The goal is a lattice parameter c of 4.887 Å for Ca2LaPC (P4mm), within 0.020 Å. We look for the pressure that gives it. The runs use PBEsol in VASP. The catch is that runs exist for 0, 2, 4 and 6 GPa and for nothing in between.

First try: 2 GPa. That gives 5.719 Å. The value came out too high. What we know is that pressure usually shortens the lattice parameters. So 6 GPa is the sensible next step. It gives 4.827 Å. Now the target is caught between 2 GPa and 6 GPa. We run at 4 GPa. The result is 4.887 Å. This is close enough to 4.887 Å. We are done, after three runs.